The task is to find the shear strain between [100] and [001] at which K3Ta2NbO9 (P4/mmm) has a band gap of 1.915 eV. A deviation of 0.004 eV is allowed. Each run is a calculation with r2SCAN, done in the unnamed plane-wave code. The runs can be done at 0, +2.25, +4.5 and +6.75 %. No other settings are possible.

The first setting is 0 %. The value there is 2.006 eV. The first run used a setting at one end of the range, and its value is too high. Only settings on one side remain. The next run uses +4.5 %. It gives 1.966 eV. The last step went the right way, but not far enough. So the next run is at +6.75 %, further on. It gives 1.917 eV. That is within the tolerance, and no further run is needed.